Among 11 crystals of space group R-3m, which one has a density of 7.0 g/cm³, within 0.2 g/cm³? I find out with PET-OMat-S+D3(BJ) calculations in UPET, one crystal at a time.

For each candidate I already have the mean atomic mass, shown in the table below.

| candidate | mean atomic mass (u) |
|---|---|
| ZrIN | 77.38 |
| PbBi6Te10 | 161.00 |
| ZrRuN2 | 55.08 |
| MgCl2 | 31.74 |
| ZrGe5N8 | 40.46 |
| Mg3ZnO4 | 25.29 |
| InAuCl4 | 75.60 |
| YInN2 | 57.94 |
| RbKCl2 | 48.87 |
| SrCaO2 | 39.92 |
| Cs4ZrHfI12 | 129.12 |

For crystals of space group R-3m, a higher mean atomic mass has mostly gone with a higher density in earlier results, and this guides my choice.

I begin the search with ZrGe5N8 and obtain 6.3 g/cm³.

Too low. The next candidate should have a higher mean atomic mass, so I pick YInN2 (57.94 u), which gives 7.1 g/cm³.

So this crystal is the one I wanted, and I stop here.